Calculations with HSE06 in the unnamed code are used to find out which share of Al replaced by Sc brings the lattice parameter a of AlN (zinc blende) to 4.49 Å, to within 0.02 Å. No settings other than 0, 25, 50, 75 and 100 % can be used in the calculations.

The value at 50 %, the first setting tried, is 4.62 Å.

Because the result is too high and the direction is not yet known, a second run is made at 100 %. This gives 4.86 Å.

A linear estimate from the last two runs gives about 23 %. The next run is therefore made at 25 %, the nearest available setting, and gives 4.49 Å.

This is within the tolerance of the target, so the search ends here.